The task is to find the biaxial strain in the (100) plane giving Mg2ZnO3 (I4/mmm) a band gap of 2.329 eV, to within 0.010 eV. Runs are done with LDA in CP2K 2026.2. At present, runs can be done only at -1, -0.5, 0, +0.5 and +1 %.

We start at 0 % and obtain 2.281 eV.

The value is too low, but a single run cannot tell which way to move. At -1 % we get 2.381 eV.

A straight line through the last two results meets the target at about -0.48 %, so we run at the nearest available setting, -0.5 %, and get 2.332 eV.

That lies within tolerance of the target of 2.329 eV. The search ends after three runs.